**Target minimum direct gap within crystals that contain oxygen**

This search covers 10 crystals that contain oxygen. It seeks a minimum direct gap of 5.26 eV (tolerance 0.20 eV) and calculates it with HSE06@PBE in GPAW 26.7.0 for one candidate at a time. Before these calculations, each structure was relaxed with PBEsol. Already available for all candidates is the mean atomic mass:

| candidate | structure | mean atomic mass (u) |
|---|---|---|
| RbO | P-62m | 51 |
| Cd2SeSO6 | Pm | 43 |
| HfSi2O6 | C222 | 37 |
| SiGeSn4O8 | P3m1 | 50 |
| Mg3In2GeO8 | Cm | 36 |
| KSrHfBiO6 | F-43m | 61 |
| LuAsO4 | I4_1/amd | 52 |
| LiNbO3 | Amm2 | 30 |
| ZnCO3 | R-3c | 25 |
| Zr2SnPbO6 | P4/mmm | 60 |

Earlier results show a pattern for crystals that contain oxygen. Those with a higher mean atomic mass mostly have a smaller minimum direct gap, which guides the next pick.

1. For Mg3In2GeO8, the first candidate, the result is 3.57 eV.
2. The result falls short, so the search moves to a lower mean atomic mass: ZnCO3 (25 u) yields 6.88 eV.
3. A linear estimate gives a mean atomic mass of about 30 u. The closest remaining candidate is LiNbO3, at 30 u, with 5.20 eV.

The match to 5.26 eV identifies this crystal as the one sought. Three runs were made in all.